**Screening crystals that contain palladium by density**

The question here is which of 10 crystals that contain palladium has a density of 10.93 g/cm³, within 0.20 g/cm³. We calculate the density one candidate at a time, with MACE-MPA-0 in MACE.

The table below lists the mean atomic mass of each candidate, which is already known.

```
candidate              mean atomic mass (u)
Fe5Co4Pd (P4/m)                          62
MnFeCo3Pd3 (P2/m)                        76
FePd2Rh (Heusler)                        93
Pd3Se2 (R32)                             95
CoNi2PdSi8 (Cm)                          42
Pd2Pt3 (R-3m)                           160
Al3Pd2 (P-3m1)                           59
TiPd3 (Cu3Au type)                       92
In2Co3Cu3Ag3Pd (P3m1)                    86
CoPd5 (C2/m)                             99
```

Previous results for crystals that contain palladium show density mostly increasing with mean atomic mass, so the candidates are chosen with that in mind.

We start with FePd2Rh, which gives 10.34 g/cm³. That is too low, so we move to a crystal with a higher mean atomic mass: CoPd5, at 99 u. It gives 11.00 g/cm³. Since the value is within the tolerance, this is the crystal the search was meant to find.